We have 14 crystals of space group Pc. We want one with a formation energy of -1.32 eV/atom, give or take 0.09 eV/atom. Each candidate is calculated separately with PBEsol in SIESTA 5.4.2.

We already know the mean atomic mass of each candidate. They are shown in the table below.

| candidate | mean atomic mass (u) |
|---|---|
| ZrTiO4 | 33.85 |
| TaNbP2 | 83.95 |
| HfWO4 | 71.05 |
| HfSnS4 | 70.91 |
| SnSiO4 | 35.13 |
| TaAlO4 | 45.32 |
| ZrHfS4 | 66.33 |
| Li2AlGaTe4 | 77.62 |
| Cs2ZnCdO3 | 70.23 |
| ZrVO4 | 34.36 |
| NaLiB2O4 | 14.44 |
| ZrVSe4 | 76.34 |
| HfTiS4 | 59.10 |
| NbVO4 | 34.64 |

Here is a useful pattern from earlier results. Among crystals of space group Pc, the formation energy is mostly higher when the mean atomic mass is higher. This guides the search.

We start with ZrVO4. The calculation gives -3.11 eV/atom.

The result is below what we want. We turn to Li2AlGaTe4, which has a higher mean atomic mass of 77.62 u. Its calculation gives -0.62 eV/atom.

By a straight line through the last two points, the target lies near 65.46 u in mean atomic mass. ZrHfS4 (66.33 u) is nearest and gives -1.71 eV/atom.

A linear estimate from the last two results places the target near a mean atomic mass of 70.37 u. The closest remaining candidate is Cs2ZnCdO3, at 70.23 u, giving -1.31 eV/atom.

Here we have found the crystal we were looking for. No more candidates need checking.